Target lattice parameter a of Tl4Pt (Im-3m): determination of the pressure

At which pressure does the lattice parameter a of Tl4Pt (Im-3m) reach 6.40 Å, within 0.01 Å? Calculations with PBEsol in Quantum ESPRESSO answer this. Runs can be performed at 0, 1, 2, 3 and 4 GPa and at no other setting.

A first run at 0 GPa yields 6.55 Å. With the value too high and given that pressure usually shortens the lattice parameters, the next run uses 1 GPa. It gives 6.50 Å. A linear estimate from the last two runs puts the target near 3.0 GPa. The closest setting available is 3 GPa, which gives 6.43 Å. A straight line through the last two runs reaches the target at about 3.9 GPa. The nearest available setting, 4 GPa, gives 6.40 Å. This meets the target within the tolerance, and no further runs are needed.

The runs above are tabulated in the order made.

| pressure (GPa) | a (Å) |
|---|---|
| 0 | 6.55 |
| 1 | 6.50 |
| 3 | 6.43 |
| 4 | 6.40 |